This search asks which pressure gives Ga3InTeSe3 (P3m1) a density of 5.8 g/cm³, within 0.1 g/cm³. The calculations are done with MACE-MPA-0+D3(BJ) in MACE 0.3.16. Runs can be done at 0, 1.5, 3 and 6 GPa, but not at any setting in between or beyond.

We start at 0 GPa and get 5.3 g/cm³.

The current result is too low. Given that pressure raises the density, the setting 1.5 GPa is the sensible next step, and it yields 5.5 g/cm³.

Drawing a straight line through the last two points puts the target near 3.7 GPa, so we run at 3 GPa, the closest setting available, and get 5.8 g/cm³.

That is close enough to the target of 5.8 g/cm³, so the search ends after three runs.